Which of 12 crystals of space group R-3m has a longitudinal speed of sound of 7.39 km/s within 0.20 km/s? Longitudinal speed of sound is calculated one candidate at a time with PBEsol in the unnamed plane-wave code.

Known mean nearest-neighbour distances of the candidates, taken from earlier calculations, are listed below.

| candidate | mean nearest-neighbour distance (Å) |
|---|---|
| Ge5SnN8 | 1.9449 |
| VMoC2 | 2.0963 |
| CoPt | 2.6230 |
| Ta2Al3Cu | 2.6019 |
| SiC4 | 1.6047 |
| YZrN2 | 2.3138 |
| YSc4N5 | 2.2642 |
| ZrAg | 2.9635 |
| Y3AlN4 | 2.3201 |
| Pb2TeSe | 3.1010 |
| Cs3K2AgSb2 | 3.3013 |
| Mg2Ni3B | 2.3095 |

Earlier results for crystals of space group R-3m show that a larger mean nearest-neighbour distance mostly goes with a lower longitudinal speed of sound. This guides the choice of candidates. First candidate: SiC4, 14.04 km/s. Above the target, so a larger mean nearest-neighbour distance is tried next. CoPt, at 2.6230 Å, gives 5.14 km/s. A straight line through the last two results gives a mean nearest-neighbour distance of about 2.3656 Å. The nearest candidate left, Y3AlN4 with 2.3201 Å, gives 7.46 km/s. Close enough to 7.39 km/s, so this is the crystal sought.